For Si3Ge (P-4m2), the aim is to find the biaxial strain in the (001) plane at which the volume per atom comes to 19.879 Å³, within 0.060 Å³, using PBEsol calculations in VASP 6.6.1. Within this work, runs are possible at -4.5, -3, -1.5 and 0 % and at no other settings.

At 0 %, the first run yields 20.637 Å³. It is known that stretching a crystal usually gives it more volume. With the present value too high, the next run therefore uses -3 %, which yields 19.873 Å³. This meets the target: at -3 %, the result is 19.873 Å³, reached after two runs. Between the runs, interpolation places exactly 19.879 Å³ at about -2.98 %.